We want a crystal with a lattice parameter a of 5.729 Å, to within 0.070 Å, from a list of 13 crystals of space group Pca2_1. The calculations, with r2SCAN in VASP, go one candidate at a time. The mean atomic mass needs no new calculation, since it is known for every candidate. Here it is.

```
candidate,mean atomic mass (u)
PdPtSe4,103
CdHgS2,94
HfO2,70
PdPtTe4,135
GaAlN2,31
HfS2,81
PdPtS4,72
InAlN2,42
ZrSe2,83
BeSiN2,16
AlBN2,16
ScAlN2,25
ZnSnN2,53
```

For crystals of space group Pca2_1, earlier results suggest a useful rule: where the mean atomic mass is higher, the lattice parameter a is mostly larger too. This helps decide which candidate to try.

The calculation for PdPtTe4, the first candidate, gives 6.673 Å. The result is above the target. Turning to a crystal with a lower mean atomic mass, we pick ZrSe2 (83 u) and get 6.732 Å. Contrary to what the mean atomic mass suggested, ZrSe2 takes the result further from the target. The rule of thumb has its limits, and we carry on. To bring the value down toward the target, we take GaAlN2, with a lower mean atomic mass of 31 u. Its result is 5.447 Å. Joining the last two results with a straight line points to a mean atomic mass near 42 u. The closest remaining candidate is InAlN2, at 42 u, which yields 5.691 Å. With this, the target of 5.729 Å is met within the tolerance, and the search among the crystals is over.